We have 9 crystals of space group Pm-3m that contain antimony. We want one with a transverse speed of sound of 2.160 km/s, give or take 0.070 km/s. Each candidate is calculated separately with PBEsol in Quantum ESPRESSO. The table below lists the mean atomic mass of every candidate. These values are already known.

| candidate | mean atomic mass (u) |
|---|---|
| Sr3SbCl3 | 70.14 |
| Sc4Bi3Sb | 116.07 |
| La4BiSb3 | 141.24 |
| Sc4SbP3 | 49.31 |
| Sr3SbN | 79.73 |
| Sc4BiSb3 | 94.26 |
| La4Bi3Sb | 163.04 |
| Ca3SbN | 51.20 |
| Sc4Sb3P | 72.01 |

The mean atomic mass is a good guide here. For crystals of space group Pm-3m that contain antimony, earlier results show that a higher mean atomic mass mostly means a lower transverse speed of sound. We choose candidates with this in mind. We start with Sr3SbN. The calculation gives 2.899 km/s. This result is too high. So we pick a crystal with a higher mean atomic mass. We choose La4BiSb3, whose mean atomic mass is 141.24 u. It gives 2.097 km/s. So this crystal matches the target of 2.160 km/s. We can stop the search now.